### Finding the pressure that gives In2Si2O7 (C2/m) the wanted maximum zone-centre phonon frequency without LO shift

Which pressure gives In2Si2O7 (C2/m) a maximum zone-centre phonon frequency without LO shift of 1183.83 cm⁻¹, within 3.00 cm⁻¹? Calculations with PBEsol in VASP will tell us. Our options for the calculation are 0, 3, 6 and 12 GPa. Any answer has to be one of these.

Our first run is at 0 GPa, and it returns 1131.25 cm⁻¹. Because the first run used an extreme setting and undershot, every remaining candidate lies on the same side. Next up is 6 GPa, and it comes out at 1160.82 cm⁻¹. From a linear estimate based on the last two runs, the target should be near 10.7 GPa, so the next run is at 12 GPa, the nearest available, giving 1184.06 cm⁻¹. So we are within the tolerance of the target and can stop here.